This section determines the share of Ga replaced by Al at which GaInN2 (Cm) attains a band gap of 1.174 eV, within 0.040 eV, using PBEsol calculations carried out in VASP. Calculations are available at 0, 33.3, 66.7 and 100 % and at no other settings.

The search opens with a run at 0 %, which gives 0.429 eV.

The first run was placed at one end of the range of settings, and its result came out too low. Only settings on one side are left to try, so the search moves to 33.3 %, which gives 0.658 eV.

That step was in the right direction, though too short. Going on to 66.7 % gives 0.951 eV.

A linear estimate from the last two results puts the target near 92 %. The closest setting that can be used is 100 %, where the result is 1.147 eV.

That is close enough to the target of 1.174 eV, so no further run is needed.